The aim was a mean nearest-neighbour distance of 2.1314 Å for Si7C (P-43m), to within 0.0007 Å, by adjusting the shear strain between [110] and [001]. The calculations used PET-OMat-S in UPET 0.3.1. The available settings are limited to 0, +1.8, +3.6 and +5.4 %, so the answer has to be taken from among these.

At 0 %, the calculation gives 2.1362 Å. Since the starting point was an extreme setting and the result was too high, the search can only move in one direction. The next candidate is +3.6 %, and it yields 2.1271 Å.

Drawing a straight line through the two most recent points puts the target near +1.9 %, so the next run is at +1.8 %, the closest setting available, and it yields 2.1317 Å. This agrees with 2.1314 Å within the tolerance, so no further runs are needed.